## Step by step: matching a target band gap among films with (11-20) faces that contain tellurium

Our goal is a crystal with a band gap of 0.868 eV, within 0.060 eV, chosen from 12 films with (11-20) faces that contain tellurium. The calculations use r2SCAN in the unnamed code, and we run them for one candidate at a time.

Earlier calculations give us the mean nearest-neighbour distance of every candidate. These values are collected in the following table.

| candidate | crystal structure | film | mean nearest-neighbour distance (Å) |
|---|---|---|---|
| Zn4HgTe2Se3(11-20) | R3m | 6.2 Å | 2.487 |
| Cd5TeSeS3(11-20) | R3m | 6.4 Å | 2.543 |
| Zn6Cd2TeS7(11-20) | – | 8 Å, Te at the surface | 2.327 |
| GaBiTeO6(11-20) | P312 | 10.4 Å | 1.936 |
| MgTe(11-20) | NiAs type | 10.5 Å | 2.860 |
| PbTe(11-20) | NiAs type | 9.0 Å | 3.075 |
| Cd2TeSe(11-20) | P3m1 | 9.1 Å | 2.657 |
| Zn2BeTeSe2(11-20) | P3m1 | 9.9 Å | 2.337 |
| Zn5Te4Se(11-20) | R3m | 6.4 Å | 2.540 |
| Pb5Te3Se2(11-20) | R-3m | 8.9 Å | 2.962 |
| Hg3TeS2(11-20) | P3m1 | 8.8 Å | 2.542 |
| Mg2CdHgTe4(11-20) | P3m1 | 11.4 Å | 2.773 |

When we choose among the candidates, a pattern from earlier results helps. In films with (11-20) faces that contain tellurium, those with a larger mean nearest-neighbour distance mostly have a smaller band gap.

Our first choice is Hg3TeS2(11-20), and the calculation gives 0.970 eV.

Since the value exceeds the target, the next candidate should have a larger mean nearest-neighbour distance. The calculation for Cd5TeSeS3(11-20), whose mean nearest-neighbour distance is 2.543 Å, gives 1.954 eV.

Against our expectation, Cd5TeSeS3(11-20) lands further from the target. This reminds us that the mean nearest-neighbour distance is not the whole story. We carry on with the search. To bring the value down, a crystal with a larger mean nearest-neighbour distance is needed. PbTe(11-20), with a mean nearest-neighbour distance of 3.075 Å, gives 0.906 eV.

This matches the target of 0.868 eV, so this crystal is the one we were looking for. The search took three runs.